The question is which of 12 crystals that contain zinc reaches a band gap of 1.913 eV, within 0.200 eV. We answer it by calculating one candidate after the other with r2SCAN in GPAW 26.7.0. For each candidate, the table lists the mean nearest-neighbour distance from earlier calculations.

| candidate | structure | mean nearest-neighbour distance (Å) |
|---|---|---|
| ZnHg4Te4Se | I-4 | 2.6717 |
| YZn | R-3m | 3.0047 |
| ZnSiN2 | Pna2_1 | 1.8143 |
| Ca2ZnO3 | P-6m2 | 2.2068 |
| ZnF2 | Pbcn | 1.9907 |
| ZnSnTeSe | P4/mmm | 2.8906 |
| Zn2Cd2SeS3 | P3m1 | 2.4165 |
| CaZn2As2 | P-3m1 | 2.6092 |
| ZnGeO3 | R-3 | 1.8982 |
| ZnAuAs | half-Heusler | 2.6685 |
| ZnCu2SiS4 | I-4 | 2.2131 |
| Ca2ZnP2 | I4/mmm | 2.4673 |

Earlier results for crystals that contain zinc show that those with a larger mean nearest-neighbour distance mostly have a smaller band gap. We use this to guide the choice.

The search opens with CaZn2As2. Its band gap is 0.878 eV. Since we are below the target, we choose a crystal with a smaller mean nearest-neighbour distance. Zn2Cd2SeS3, at 2.4165 Å, gives 1.213 eV. A straight line through the last two results puts the target at a mean nearest-neighbour distance of about 2.0138 Å. Among the crystals left, ZnF2 comes nearest, with 1.9907 Å, and it gives 4.349 eV. By a straight-line estimate, we want a mean nearest-neighbour distance of about 2.3215 Å. The remaining candidate closest to this is ZnCu2SiS4, at 2.2131 Å, and it gives 2.032 eV. The search is finished, since this crystal comes close enough to 1.913 eV. It took four runs.